### A wanted band gap among crystals of three elements: work so far

I have 15 crystals of three elements to choose from, and I want one with a band gap of 5.982 eV within 0.200 eV. I compute the band gap for one candidate at a time, with HSE06 in the unnamed code. For the structures I used geometries previously relaxed with PBEsol.

The mean atomic mass of each candidate is already known and is listed below.

```
candidate         structure  mean atomic mass (u)
BaSnO3     cubic perovskite                    61
LiAgS              P4_2/mmc                    49
Al2PtRu              P4/mmm                    88
LiTaO3                  R3c                    47
Y3AlN4                 R-3m                    44
LiScS2                 R-3m                    29
Hg3SeS2                  Cm                   124
In3Au12Sb              Fmm2                   177
MnCo2Sn             Heusler                    73
HfMoO5                   Pm                    51
Zn2SnO3                P3m1                    50
MnNiSi             P6_3/mmc                    47
ZrSn3S8                R-3m                    59
ZrSi3O8                P3m1                    25
MnRuGe             P6_3/mmc                    76
```

For crystals of three elements, the band gap is mostly smaller where the mean atomic mass is higher, according to earlier results. This guided my choice. The first candidate is LiTaO3, with a band gap of 5.376 eV. The value is too low. So the next pick is Y3AlN4, whose mean atomic mass is lower, at 44 u. It gives 1.302 eV. Against the rule of thumb, Y3AlN4 took the result further from the target. The mean atomic mass is clearly not the only factor, and the search goes on. Since the result is too low, I moved to ZrSi3O8, whose mean atomic mass is lower at 25 u. The result is 6.057 eV. This crystal is the one that matches the target of 5.982 eV, so the search is complete.